One at a time, candidates from 11 tellurium-doped crystals that contain sulfur are calculated with PBE+D3(BJ) in GPAW 26.7.0, until one shows a substitution energy of 1.037 eV within 0.040 eV.

The following values of change in volume per atom come from earlier calculations on the candidates.

\begin{tabular}{lrrr}
\hline
candidate & crystal structure & defect & change in volume (\%) \\
\hline
Ga4Se3S & P3m1 & Te-doped, cell of 32 atoms & 1.554 \\
ZrSnS4 & P2/m & Te-doped, cell of 24 atoms & 2.489 \\
NbW3S8 & Pmm2 & Te-doped, cell of 24 atoms & 3.199 \\
HfSeS & P3m1 & Te-doped, cell of 36 atoms & 0.888 \\
Ge5Se3S7 & P3m1 & Te-doped, cell of 60 atoms & 0.578 \\
WS2 & P6\_3/mmc & Te-doped, cell of 24 atoms & 2.898 \\
Ga2SeS & P3m1 & Te-doped, cell of 32 atoms & 2.679 \\
In2SeS & P-6m2 & Te-doped, cell of 32 atoms & 1.405 \\
W2Se3S & P-6m2 & Te-doped, cell of 36 atoms & 0.991 \\
Sn3SeS5 & P3m1 & Te-doped, cell of 36 atoms & 1.901 \\
W2Mo2SeS7 & P3m1 & Te-doped, cell of 48 atoms & 1.476 \\
\hline
\end{tabular}

The choice is guided by a trend seen in earlier results for tellurium-doped crystals that contain sulfur: those with a larger change in volume per atom mostly show a higher substitution energy.

For the first candidate, Te-doped W2Se3S, the result is 0.876 eV.

The result is below the target. The next candidate, Te-doped In2SeS, has a larger change in volume per atom of 1.405 % and gives 0.596 eV.

This step, to Te-doped In2SeS, went against the rule of thumb and away from the target. The change in volume per atom is therefore not everything, and the search continues. Since the value is too low, the search turns to a larger change in volume per atom, choosing Te-doped ZrSnS4 (2.489 %). It gives 1.053 eV.

Since the value is within the tolerance, this crystal is the answer, and no further crystals need to be checked.